An effective hole mass of 1.93 mₑ, within 0.08 mₑ, is wanted from one of 12 crystals of space group Pm. Calculations with LDA in GPAW 26.7.0 test the candidates one after another. Before these calculations, each structure was relaxed with r2SCAN. From earlier calculations, the candidates have these minimum direct gaps:

| candidate | minimum direct gap (eV) |
|---|---|
| LaLuY2O6 | 3.909 |
| YAl2GaN4 | 2.721 |
| Al4Ga2As3P3 | 1.307 |
| Mg2BeCd2HgSe6 | 0.887 |
| Al2Ga4As3P3 | 1.147 |
| TaNb2VO10 | 1.250 |
| Al6As5P | 1.328 |
| Al2GaInN4 | 1.731 |
| Mg2BeCd2HgS6 | 1.435 |
| ZnCd3Se4 | 0.382 |
| ZnCd3S4 | 0.978 |
| ZnCd3Te4 | 0.471 |

A guide for crystals of space group Pm: when the minimum direct gap is larger, the effective hole mass is mostly larger. Earlier results show this. Al4Ga2As3P3 is tried first. Its effective hole mass is 0.23 mₑ. Since the value is too low, the next candidate has a larger minimum direct gap. That is YAl2GaN4, with 2.721 eV. Its result is 2.35 mₑ. We need to come down, so we choose Al2GaInN4, whose minimum direct gap is smaller, at 1.731 eV. This gives 0.57 mₑ. After three runs, no crystal reached the target of 1.93 mₑ. The results and the search rule point to a minimum direct gap between 1.731 eV and 2.721 eV. None of the untried candidates falls there. The closest was YAl2GaN4, with 2.35 mₑ.